## Finding the biaxial strain in the (001) plane that gives MnN (I4/mmm) the wanted mean nearest-neighbour distance

We want to find the biaxial strain in the (001) plane at which MnN (I4/mmm) has a mean nearest-neighbour distance of 2.015 Å, give or take 0.002 Å. To find it, we run PBEsol in VASP 6.6.1. Runs exist for -1, 0, +1 and +2 %. Those are the only settings we can pick from.

Our first setting is 0 %, and it gives 2.021 Å. We're above the target, and from one run we can't see which way to go. The next run, at −1 %, gives 2.032 Å. If we draw a straight line through the last two runs, it reaches the target at about +0.5 %. The nearest setting we can use is +1 %, and that gives 2.012 Å. Here we run out of settings. The target, 2.015 Å, falls between the results for 0 % and +1 %, which sit next to each other in the list, yet both miss the tolerance. The nearest is +1 % with 2.012 Å, and a linear estimate between them puts the target at roughly +0.7 %.